### The in-plane Young's modulus of sheets that contain selenium: a search for a target value

Calculations with LDA in SIESTA are used to search 13 sheets that contain selenium. The target is an in-plane Young's modulus of 52.16 N/m, with a tolerance of 3.00 N/m. One candidate is calculated at a time. Each candidate's mean nearest-neighbour distance is available from earlier calculations. These values appear in the table that follows.

```json
[
  {"candidate": "MoTeSe", "mean nearest-neighbour distance (Å)": 2.5922},
  {"candidate": "MoSeS", "mean nearest-neighbour distance (Å)": 2.4372},
  {"candidate": "WTeSe", "mean nearest-neighbour distance (Å)": 2.5970},
  {"candidate": "Bi2Te2Se", "mean nearest-neighbour distance (Å)": 3.0354},
  {"candidate": "Sb2Te2Se", "mean nearest-neighbour distance (Å)": 2.9472},
  {"candidate": "WSeS", "mean nearest-neighbour distance (Å)": 2.4436},
  {"candidate": "Bi2TeSe2", "mean nearest-neighbour distance (Å)": 2.9335},
  {"candidate": "TaSe2", "mean nearest-neighbour distance (Å)": 2.5830},
  {"candidate": "GaSe", "mean nearest-neighbour distance (Å)": 2.4389},
  {"candidate": "Tl2Se", "mean nearest-neighbour distance (Å)": 2.9749},
  {"candidate": "MoSe2", "mean nearest-neighbour distance (Å)": 2.5268},
  {"candidate": "GeSeS", "mean nearest-neighbour distance (Å)": 2.4738},
  {"candidate": "InSe", "mean nearest-neighbour distance (Å)": 2.6363}
]
```

The choice is guided by a trend. For sheets that contain selenium, those with a larger mean nearest-neighbour distance mostly show a lower in-plane Young's modulus.

1. First, Tl2Se is calculated. Its in-plane Young's modulus is 11.22 N/m.
2. The value is too low. A smaller mean nearest-neighbour distance is called for, so InSe comes next (2.6363 Å). The result is 52.43 N/m.

With this result the target is met. The search ends here.